The task is to find the biaxial strain in the (001) plane at which TiAs (rock salt) has a density of 6.32 g/cm³, give or take 0.02 g/cm³. We use PBE in the unnamed code and try one setting after another. Only -4.5, -3, -1.5 and 0 % are available as settings for the runs, and any answer must be chosen from among them.

At -3 %, the starting point of the search, the result is 6.15 g/cm³.

Because the current value is too low, we need to push it the other way. Here a basic physical fact helps: stretching a crystal usually lowers its density. Following it, we choose -4.5 % and obtain 6.32 g/cm³.

This is close enough to 6.32 g/cm³ to count as a match, so no further runs are needed. In total we made two runs.